PET-MAD-S 1.6 calculations in UPET are used to find the strain along [110] under uniaxial stress at which the density of Pd8PI (P-4) equals 10.270 g/cm³ to within 0.004 g/cm³. Runs are available at -2, -1, 0, +1 and +2 % and at no other settings.

We begin at 0 % and obtain 10.246 g/cm³.

The value obtained so far is too low. Since stretching a crystal usually lowers its density, the next run uses -1 %, which gives 10.267 g/cm³. That is within the tolerance, and the search stops here, after two runs in total.